Determination of the biaxial strain in the (0001) plane at which Ga2InBi3 (P3m1) reaches a specified density

The aim is to determine the biaxial strain in the (0001) plane for which Ga2InBi3 (P3m1) attains a density of 6.86 g/cm³, within a tolerance of 0.01 g/cm³. The calculations are carried out in GPAW with PBE. Calculations are available only at the following settings: -1.6, -0.8, 0, +0.8 and +1.6 %.

Starting at -0.8 %, the value obtained is 6.94 g/cm³. So far the result is too high. It is known that stretching a crystal usually lowers its density. The search therefore moves to +0.8 %, which yields 6.79 g/cm³.

From the last two runs, a linear estimate puts the target at about +0.05 %. Of the settings available, 0 % lies closest, and there the result is 6.86 g/cm³. This value meets the target of 6.86 g/cm³ within the tolerance, which concludes the search.